## Finding the share of Zn replaced by Mg at which Zn3Hg2Te3S2 (Cm) reaches a target volume per atom

Goal: find the share of Zn replaced by Mg that gives Zn3Hg2Te3S2 (Cm) a volume per atom of 28.3 Å³, to within 0.1 Å³. Method: PBEsol in VASP 6.6.1. The available settings are 0, 33.3, 50, 83.3 and 100 %. No other values can be run.

First run: 83.3 %. Result: 29.2 Å³. This is too high. One run does not show which way to go. So a second run is made at 100 %. It gives 29.7 Å³.

A straight line through the last two runs reaches the target at about 53 %. The nearest available setting is 50 %. It gives 28.3 Å³. The result lies within the tolerance, so the search is over.

The table lists all runs described above, in the order they were made.

| share replaced (%) | volume per atom (Å³) |
|---|---|
| 83.3 | 29.2 |
| 100 | 29.7 |
| 50 | 28.3 |